At what share of Si replaced by Al does ZrTiSi2Ge2 (C2) reach a lattice parameter a of 5.0870 Å, to within 0.0010 Å? I run PET-MAD-S 1.6 calculations in UPET to answer that. I can run the calculations at 0, 8.33, 12.5 and 25 % and at no other settings.

The first run, at 8.33 %, gives 5.0832 Å.

That is too low, and one run does not tell me which way to go, so I make a second run at 0 %. It gives 5.0733 Å.

Going by a straight line through the last two points, the target lies at about 11.5 %. So I take 12.5 %, the nearest setting, which gives 5.0902 Å.

Although 5.0870 Å falls between the results for the neighbouring settings 8.33 % and 12.5 %, neither of them comes within the tolerance, so the search ends without a match. Of the two, 12.5 % comes closest with 5.0902 Å, and interpolating linearly between them puts the target near 10.6 %.

I put all the runs described so far into the following table, in the order I made them.

```
share replaced (%)   a (Å)
8.33                5.0832
0                   5.0733
12.5                5.0902
```